Searching crystals of space group P4mm that contain germanium for a target maximum zone-centre phonon frequency without LO shift

The aim is to identify one of 12 crystals of space group P4mm that contain germanium with a maximum zone-centre phonon frequency without LO shift of 327.74 cm⁻¹, accurate to 6.00 cm⁻¹, and PET-MAD-S 1.6 calculations in UPET are carried out candidate by candidate. The table below lists the bulk modulus of each candidate, taken from earlier calculations.

```
candidate    bulk modulus (GPa)
Zr2Ge2PBr                   102
Zr2Ge2PCl                   111
TiTaGe2                     128
W2Si3Ge                     191
Ta2Si3Ge                    153
Nb2Mo2Si7Ge                 169
WMoSi2Ge2                   183
Zr2Ge2PI                     46
NbWSi2Ge2                   166
TaWSi2Ge2                   167
Ta2Mo2Si7Ge                 172
TiWGe2                      150
```

The choice of candidates was guided by earlier results for crystals of space group P4mm that contain germanium, in which a higher bulk modulus is mostly accompanied by a higher maximum zone-centre phonon frequency without LO shift.

Nb2Mo2Si7Ge is taken as the first candidate and yields 413.45 cm⁻¹. As the result exceeds the target, the search turns to a crystal with a lower bulk modulus, namely Zr2Ge2PBr (102 GPa), and obtains 269.63 cm⁻¹. A straight line through the last two results puts the target at a bulk modulus of about 129 GPa. Of the remaining candidates, TiTaGe2 comes nearest with 128 GPa, and it gives 323.66 cm⁻¹. The crystal thus satisfies the requirement, and the search concluded after three runs.